**A target effective electron mass among crystals of two elements**

Using revPBE in GPAW, we go through 12 crystals of two elements one at a time, looking for an effective electron mass of 0.554 mₑ within 0.020 mₑ.

For reference, these are the band gaps of the candidates from earlier calculations.

| candidate | structure | band gap (eV) |
|---|---|---|
| CaF2 | fluorite | 7.182 |
| GaP | zinc blende | 1.411 |
| SnC | zinc blende | 0.548 |
| SrF2 | fluorite | 6.842 |
| SiC | zinc blende | 1.386 |
| AlP | zinc blende | 1.720 |
| CdTe | wurtzite | 0.654 |
| CdF2 | fluorite | 2.935 |
| MgF2 | fluorite | 6.215 |
| SiC | P6_3mc | 2.224 |
| BaF2 | fluorite | 6.749 |
| HfC | zinc blende | 0.349 |

Among crystals of two elements, a larger band gap mostly goes with a larger effective electron mass, according to earlier results. That helps us pick the next candidate.

1. Our first calculation, for CdF2, gives 0.388 mₑ.
2. The value is too low. Going to a larger band gap, the next candidate is MgF2 at 6.215 eV, giving 0.498 mₑ.
3. That is too low, so next we take a crystal with a larger band gap: CaF2, whose band gap is 7.182 eV. It gives 0.557 mₑ.

That is within the tolerance, so the search is over.